The task is to find the biaxial strain in the (0001) plane at which CsRe2BiO8 (P-3m1) has a density of states near the Fermi level of 0.449 states/eV per atom, to within 0.004 states/eV per atom. The density of states near the Fermi level is calculated with PBEsol in VASP. Keep in mind that the crystal can be computed at -3, -1.5, 0, +1.5 and +3 % only.

The first run, at 0 %, gives 0.468 states/eV per atom.

The value lies above the target, but from one run we cannot tell which way to move. A run at −3 % gives 0.424 states/eV per atom.

A linear estimate based on the last two runs gives about −1.3 %. Running at the nearest setting, −1.5 %, yields 0.447 states/eV per atom.

Since this value lies within the tolerance, no further run is needed.